### Strain along [0001] under uniaxial stress and the density of Ba3AsPO8 (R3m)

For Ba3AsPO8 (R3m), the question is which strain along [0001] under uniaxial stress gives a density of 5.328 g/cm³ within 0.006 g/cm³. Each run is an r2SCAN calculation in VASP. Calculations are available only at 0, +1.5, +3 and +4.5 %.

At 0 %, the starting point, the result is 5.400 g/cm³. So far the value is too high. It is known that stretching a crystal usually lowers its density. Accordingly +3 % is tried next and yields 5.325 g/cm³. This satisfies the tolerance. No more settings are tried. Exactly 5.328 g/cm³ would lie at about +2.88 %, interpolated between the runs.